In this protocol the biaxial strain in the (0001) plane is varied until the strain normal to the plane of BN (P6_3/mmc), calculated with rev-vdW-DF2 in VASP 6.6.1, matches 0.082 % within 0.003 %. The setup permits computations at -2.4, -1.2, +1.2 and +2.4 %, and no further settings are included in the series.

At -2.4 %, the starting point of the search, the result is 0.089 %. As the current result is too high and a crystal that is stretched in a plane usually gets thinner across it, the search continues on the side this indicates, with -1.2 %. That run gives 0.082 %. This lies within the tolerance around the target of 0.082 %, so the search ends here after two runs.